The aim is to find, among 14 crystals that contain bromine, a crystal whose effective hole mass is 0.35 mₑ within 0.07 mₑ. We use PBE in GPAW and calculate one candidate at a time. For each candidate the band gap is already known from earlier calculations:

| candidate | band gap (eV) |
|---|---|
| Tl2BrCl (P4mm) | 2.0 |
| RbSnIBr2 (P4/mmm) | 0.3 |
| Ca3Br4F2 (I4/mmm) | 4.1 |
| Rb3PBr6 (Fm-3m) | 2.5 |
| CsGeI2Br (C2) | 1.5 |
| Na2Ag2BrCl3 (Pmm2) | 2.2 |
| Cs3PBr6 (Fm-3m) | 2.6 |
| Na3BrO (Pm-3m) | 1.9 |
| Rb2BrCl (P4mm) | 4.0 |
| CsRbLi4Br6 (C2/m) | 4.2 |
| Sr2Bi2BrClO4 (Amm2) | 3.3 |
| Li2Ag2BrCl3 (Pmm2) | 2.0 |
| In4Tl4I3Br4Cl (I4mm) | 1.6 |
| K2BrCl (P4mm) | 4.0 |

Earlier work on crystals that contain bromine shows that their effective hole masses mostly grow with their band gaps, so the band gap of a candidate is a fair guide to its effective hole mass. The search begins with Na3BrO. Its calculated effective hole mass is 1.47 mₑ. Too high, so we pick a smaller band gap. For RbSnIBr2, with 0.3 eV, we get 0.05 mₑ. This is too low, so we go to a crystal with a larger band gap: CsGeI2Br, whose band gap is 1.5 eV. It gives 0.36 mₑ. So this is the crystal that matches the target of 0.35 mₑ, and the search ends.